The target is a density of 6.06 g/cm³ for HgS (zinc blende), within 0.10 g/cm³, and the setting to be found is the share of Hg replaced by Cd. All runs use PBE in SIESTA. The available settings are limited to 0, 25, 50, 75 and 100 %, and no runs are possible between or beyond them.

Starting at 0 %, the calculation gives 7.38 g/cm³. The starting setting sat at the edge of what is available, and the value it produced is too high. That leaves only settings on one side. Running 25 % next gives 6.70 g/cm³.

A straight line through the last two runs reaches the target at about 49 %. The nearest available setting is 50 %, which gives 6.03 g/cm³. That result is close enough to 6.06 g/cm³, and the search stops.